**Finding a crystal with a given band gap among crystals of space group P4mm**

In this example we search 9 crystals of space group P4mm for a band gap of 2.1 eV, allowing 0.1 eV, and we calculate the band gap of one candidate at a time with r2SCAN in the unnamed plane-wave code.

Before starting, we list the volume per atom of each candidate, which is known from earlier calculations.

| candidate | volume per atom (Å³) |
|---|---|
| SnSe | 27.27 |
| KTaO3 | 12.71 |
| GdN | 13.76 |
| TiCo | 13.35 |
| PbTiO3 | 13.25 |
| KNbO3 | 12.98 |
| Al3Cu | 14.71 |
| GdO | 13.43 |
| CaO | 12.23 |

Within crystals of space group P4mm, earlier results show that a smaller band gap is mostly found together with a larger volume per atom, and we let this guide the choice. We start with Al3Cu, whose band gap comes out as 0.0 eV. As the last result is too low, we pick CaO, whose volume per atom of 12.23 Å³ is smaller, and find 3.3 eV. If we draw a straight line through the last two results, the target falls at a volume per atom of roughly 13.13 Å³. The closest remaining candidate is PbTiO3, at 13.25 Å³, which yields 2.1 eV. The result lies close enough to the target of 2.1 eV, and this crystal is therefore the one sought.